## Which of the crystals of space group R3m has the transverse speed of sound we want

Here we have 11 crystals of space group R3m, and we want the one whose transverse speed of sound is 4.11 km/s, give or take 0.04 km/s. The transverse speed of sound of each candidate gets calculated with PET-OMat-S in UPET, one after the other.

So we start from what earlier calculations give for the mean nearest-neighbour distance of each candidate:

\begin{tabular}{lr}
\hline
candidate & mean nearest-neighbour distance (Å) \\
\hline
TiMoHN & 2.0951 \\
Y5Ga2N7 & 2.1469 \\
WMoC & 2.1292 \\
V2MnCoSb2 & 2.4775 \\
Ga3In4AsP6 & 2.4796 \\
AlGa3InAs5 & 2.5017 \\
ScIn3Pt2 & 2.7588 \\
LiMn2NiSb2 & 2.5670 \\
Hf2Ti2N3 & 2.1744 \\
HfVWC2 & 2.1383 \\
Ni2PdPt & 2.5305 \\
\hline
\end{tabular}

We can lean on earlier results here. For crystals of space group R3m, a larger mean nearest-neighbour distance mostly comes with a lower transverse speed of sound. Starting with Ga3In4AsP6, we get a transverse speed of sound of 2.78 km/s. This undershoots. The search turns to TiMoHN, whose mean nearest-neighbour distance is smaller at 2.0951 Å. The result is 4.10 km/s. So the search is over, since this crystal is the one being looked for.